Search over strain along [100] under uniaxial stress for Si2GeO6 (C2). Goal: volume per atom 13.74 Å³ ± 0.01 Å³. Each run uses MACE-MPA-0 in MACE. Runs are available only at 0, +0.8, +1.6 and +2.4 %.

At 0 % the result is 13.60 Å³.

The result so far is too low, and stretching a crystal usually gives it more volume. This points to +1.6 %, which gives 13.73 Å³.

This meets the target of 13.74 Å³ within tolerance, so no further runs are needed.